### Determination of the biaxial strain in the (0001) plane that yields a target density in W4Te3Se5 (P3m1)

The target is a density of 9.79 g/cm³ for W4Te3Se5 (P3m1), within 0.02 g/cm³. The corresponding biaxial strain in the (0001) plane is located by a sequence of LDA calculations in GPAW. The available runs are restricted to -1, 0, +1 and +2 %, and no intermediate settings can be computed.

At 0 %, the first calculation yields 9.94 g/cm³.
The current value is too high. It is known that stretching a crystal usually lowers its density. The search therefore moves to +1 %, which yields 9.79 g/cm³.
The result is within the tolerance, so the search is complete after two runs.